Using VASP with r2SCAN, we search for the biaxial strain in the (10-10) plane that brings the mean nearest-neighbour distance of SiO2 (P6_222) to 1.6007 Å within 0.0008 Å. Calculations are available only at -2, -1, 0, +1 and +2 %.

At 0 %, the initial calculation yields 1.6087 Å.

The value obtained so far is too high. It is known that stretching a crystal usually moves its atoms apart, so the search moves to −1 % and obtains 1.6045 Å.

From a straight line through the last two runs, the target lies near −1.9 %. Running at the nearest setting, −2 %, yields 1.6006 Å.

This value falls inside the tolerance, which concludes the search.

For reference, each run is listed below in order of execution.

```
strain (%)  mean nearest-neighbour distance (Å)
0                                        1.6087
−1                                       1.6045
−2                                       1.6006
```